This entry follows a search among 13 crystals that contain titanium for a transverse speed of sound of 4.251 km/s, to within 0.100 km/s. Each candidate was calculated in turn with PBEsol in VASP 6.6.1.

Earlier calculations give the following values of mean nearest-neighbour distance for the candidates.

| candidate | structure | mean nearest-neighbour distance (Å) |
|---|---|---|
| TiCr2WC2 | P4mm | 1.98 |
| TiGe2SnO8 | Cmmm | 1.92 |
| Ti2RuMo2 | I4/mmm | 2.65 |
| TiCu2Mo | Pmmm | 2.58 |
| HfTiSi | P6_3/mmc | 2.66 |
| ZrHfTiSiO8 | P2 | 1.88 |
| TiCu | CsCl type | 2.63 |
| ZrTi3C4 | Pm-3m | 2.20 |
| NaScTi2O6 | Fm-3m | 2.06 |
| TiTaN | P3m1 | 2.11 |
| TiB2 | P6/mmm | 1.95 |
| Ti3InN2 | P6_3/mmc | 2.21 |
| Hf3TiNi4Sn4 | P-43m | 2.59 |

The choice is guided by earlier results for crystals that contain titanium. In these, crystals with a larger mean nearest-neighbour distance mostly have a lower transverse speed of sound.

1. Starting with TiB2, the calculated transverse speed of sound is 7.665 km/s.
2. Since the value is too high, the next candidate should have a larger mean nearest-neighbour distance. That is HfTiSi, at 2.66 Å, and it yields 3.138 km/s.
3. A straight-line estimate through the last two results lands at a mean nearest-neighbour distance of about 2.49 Å. Since TiCu2Mo, at 2.58 Å, is closest among the rest, it was run next and gave 2.665 km/s.
4. Here TiCu2Mo moved the result away from the target, against expectation from the rule of thumb. The mean nearest-neighbour distance alone does not settle it, and we go on. Since the value is too low, the next candidate should have a smaller mean nearest-neighbour distance. That is Ti3InN2, at 2.21 Å, and it yields 4.338 km/s.

This crystal is the one we were looking for, so the search stops here.